Calculations with PBE+D3(BJ) in VASP, one candidate at a time, are used to find which of 17 crystals that contain oxygen has a density of 8.037 g/cm³, within 0.100 g/cm³.

The mean atomic mass is already known for every candidate, as listed below.

```
candidate   structure  mean atomic mass (u)
MgCdGeSnO6         R3                    42
Hg2TeO3          Pma2                    96
Ag2TeO3          Pma2                    65
H2O            C222_1                     6
AlIO             Pmmn                    57
Sr2CoBr2O2     I4/mmm                    61
MgCdSn2O4          Pm                    55
LiP2HO6           R32                    17
Li2Bi2SO3        Imm2                    64
Bi4TeSe4O          Cm                   130
Na2HgO2        I4/mmm                    56
ZrTe2O8         P-3m1                    43
SbAsO3         P2_1/c                    49
ZnCu3O4          I4mm                    40
As2Te2O        P4/nmm                    84
NbAuSe2O7        Cmcm                    51
SnO2        CdI2 type                    50
```

For crystals that contain oxygen, earlier results suggest that the density tends to be higher when the mean atomic mass is higher. We let this guide the search.

Starting with LiP2HO6, we find a density of 4.068 g/cm³. Too low. We therefore choose Hg2TeO3, whose mean atomic mass is higher (96 u), and find 7.968 g/cm³. The result fits the target of 8.037 g/cm³, so this is the crystal we wanted. In all, the search took two runs.